Adjusting pressure to reach a set volume per atom for W (bcc)

This section looks for the pressure at which the volume per atom of W (bcc) is 15.714 Å³, within 0.010 Å³. All runs use r2SCAN in the unnamed plane-wave code. Calculations can be carried out only at the following settings: 0, 2, 4 and 6 GPa.

The first run, at 0 GPa, gives 15.905 Å³. Because pressure lowers the volume per atom, a value that is too high indicates which side to search next. The choice is 4 GPa, giving 15.711 Å³.

This is within the tolerance of the target, and the search ends. An interpolation between the runs places exactly 15.714 Å³ at about 3.94 GPa.